### Zr3NbMo2N6 (Cm): finding the biaxial strain in the (010) plane that gives the wanted density

Here we look for a biaxial strain in the (010) plane that brings the density of Zr3NbMo2N6 (Cm) to 7.892 g/cm³. The tolerance is 0.010 g/cm³. The runs use PBEsol in VASP 6.6.1. Pick from -1, -0.5, 0, +0.5 and +1 %. Those are the only settings we can run.

The first try is at -1 %, and it gives 8.047 g/cm³. With the value too high, we look to what we know: stretching a crystal usually lowers its density. This points to 0 %, which gives 7.942 g/cm³.

A straight line through the last two runs reaches the target at about +0.48 %. The nearest available setting is +0.5 %. It gives 7.890 g/cm³. The search ends here, after three runs, since this result meets the target within the tolerance.